The question is which of 13 lead-doped crystals has a change in volume per atom of 5.1 %, within 0.1 %. The change in volume per atom is calculated for one candidate at a time, with PET-MAD-S 1.6 in UPET. We already have the distance to the site's neighbours of each candidate from earlier calculations. The values are as follows.

\begin{tabular}{lrrr}
\hline
candidate & crystal structure & defect & mean distance to neighbours (Å) \\
\hline
La4Sb3 & I-43d & Pb-doped, cell of 28 atoms & 3.36 \\
Al3Ni2 & P-3m1 & Pb-doped, cell of 30 atoms & 2.79 \\
Ba2ZrTiO6 & Fm-3m & Pb-doped, cell of 40 atoms & 2.88 \\
Ag6Au7 & R-3m & Pb-doped, cell of 52 atoms & 3.30 \\
InAlSb2 & R3m & Pb-doped, cell of 28 atoms & 2.97 \\
Sr2Al2GaGe & Pmm2 & Pb-doped, cell of 24 atoms & 2.66 \\
Y5Si3 & P6\_3/mcm & Pb-doped, cell of 32 atoms & 3.30 \\
ZrTiN2 & R-3m & Pb-doped, cell of 28 atoms & 2.42 \\
Y2Pt2BiSb & R3m & Pb-doped, cell of 24 atoms & 2.88 \\
HfAl3 & I4/mmm & Pb-doped, cell of 36 atoms & 2.98 \\
Ni3Cu3Sb2 & P-4m2 & Pb-doped, cell of 32 atoms & 2.71 \\
AlGa2As2N & I-4m2 & Pb-doped, cell of 30 atoms & 2.58 \\
AuPtSn4 & R-3m & Pb-doped, cell of 24 atoms & 3.15 \\
\hline
\end{tabular}

Earlier results for lead-doped crystals help here. In them, distance to the site's neighbours and change in volume per atom mostly move in opposite directions. The choice of candidate follows from this.

1. Pb-doped HfAl3 is the first candidate. It gives a change in volume per atom of 1.8 %.
2. The value lies below the target. So the next candidate should have a smaller distance to the site's neighbours. We take Pb-doped ZrTiN2, whose distance to the site's neighbours is 2.42 Å. The result is 5.1 %.

The value meets the target of 5.1 %. The search ends with this crystal.